Calculations with PBEsol in VASP show at which strain along [010] under uniaxial stress the volume per atom of BaNi2GeAs (C2/m) comes to 19.649 Å³, within 0.010 Å³. The available settings are -2, -1, 0, +1 and +2 %. No others can be used.

At 0 %, the first run yields 19.571 Å³. The value so far is too low. It is known that stretching a crystal usually gives it more volume. The next run therefore used +1 % and gave 19.642 Å³. This is within the tolerance, and the search ends.